We look for the biaxial strain in its plane that brings the minimum direct gap of WTeSe (single layer) to 1.331 eV (tolerance 0.020 eV), using r2SCAN+rVV10 in VASP. The crystal structures come from an earlier relaxation with PBEsol. Runs are possible only at -2.4, -1.2, 0, +1.2 and +2.4 %.

At 0 %, the first result is 1.376 eV. The value is too high. To learn which way it moves, we run at -2.4 % as well and obtain 1.448 eV. The linear estimate from the last two runs is about +1.5 %. We run at +1.2 %, the closest available setting, and get 1.266 eV. 0 % and +1.2 % sit next to each other in the list of settings. Their results enclose 1.331 eV, but each misses it by more than the tolerance. The search stops here with 0 % as the closest, at 1.376 eV. A straight line between the two points crosses the target near +0.5 %.